Searching over shear strain between [1-100] and [0001] for a target minimum optical phonon frequency in Li8PbO6 (R-3)

Using PBEsol in VASP, I searched for the shear strain between [1-100] and [0001] that brings the minimum optical phonon frequency of Li8PbO6 (R-3) to 164 cm⁻¹, within 1 cm⁻¹. The settings are limited to 0, +2.25, +4.5 and +6.75 %, so any run has to use one of them.

The first run, at 0 %, gave 173 cm⁻¹. The first run, made at the limit of the available settings, produced a value that was too high. All remaining candidates therefore lay on one side of it, and of these I took +2.25 %, which gave 171 cm⁻¹. The value moved the right way, not far enough. At +6.75 %, further on, I got 164 cm⁻¹. Since this lies within the tolerance, no further runs were needed. The search took three runs in total.